**Picking a crystal by its minimum direct gap: a look at crystals that contain lithium**

The search is for one of 9 crystals that contain lithium with a minimum direct gap of 1.3 eV, give or take 0.1 eV. Each candidate is calculated in turn with r2SCAN+D3(BJ) in the unnamed code.

The mean atomic mass of every candidate is already known:

<table>
<tr><th>candidate</th><th>mean atomic mass (u)</th></tr>
<tr><td>LiScO2 (R-3m)</td><td>21.0</td></tr>
<tr><td>LiHO (P4/nmm)</td><td>8.0</td></tr>
<tr><td>LiIn2AgS4 (I-4)</td><td>59.1</td></tr>
<tr><td>Sr3LiTaO6 (R-3c)</td><td>49.7</td></tr>
<tr><td>LiIn2AgTe4 (I-4)</td><td>106.9</td></tr>
<tr><td>LiIn2AgSe4 (I-4)</td><td>82.5</td></tr>
<tr><td>Li2Nb4O11 (C2/m)</td><td>33.0</td></tr>
<tr><td>LiNbO3 (R-3)</td><td>29.6</td></tr>
<tr><td>LiH3CS3 (Pna2_1)</td><td>14.8</td></tr>
</table>

Previous results give us a rule of thumb for crystals that contain lithium. When their mean atomic mass is higher, their minimum direct gap is mostly smaller, and this guides the choice.

Our first calculation, for LiIn2AgS4, gives 1.8 eV. The result is above the target, so we turn to a crystal with a higher mean atomic mass, namely LiIn2AgSe4 (82.5 u), which gives 1.3 eV. This crystal fits the target of 1.3 eV, and the search ends here.